## Finding a crystal with a chosen transverse speed of sound among crystals that contain tungsten

Our question: which of 11 crystals that contain tungsten has a transverse speed of sound of 2.563 km/s, within 0.050 km/s? We calculate the transverse speed of sound for one candidate at a time, with EAM in LAMMPS. We already know the volume per atom of every candidate from earlier calculations. Here they are.

```
candidate	volume per atom (Å³)
TaW2Mo (C2/m)	16.265
W3Mo4 (R3m)	15.835
Ta2CoW (Heusler)	15.960
WMo (Cmmm)	15.845
TaW4 (Fmmm)	16.203
TaWMo3 (Cm)	16.093
AgW4 (I4/mmm)	16.387
ReW3 (Immm)	15.141
WMo6 (C2/m)	15.699
Ta2W2Mo3 (C2/m)	16.301
Ta5Pt2W (P-4m2)	17.779
```

Here a rule from crystals that contain tungsten helps. As the volume per atom goes up, the transverse speed of sound mostly goes down in these crystals. We choose accordingly.

Our first calculation is for Ta2W2Mo3. It gives 2.771 km/s.

Since the value exceeds the target, the next candidate should have a larger volume per atom. This is AgW4, at 16.387 Å³, which yields 2.570 km/s.

That is our crystal. In total we made two runs.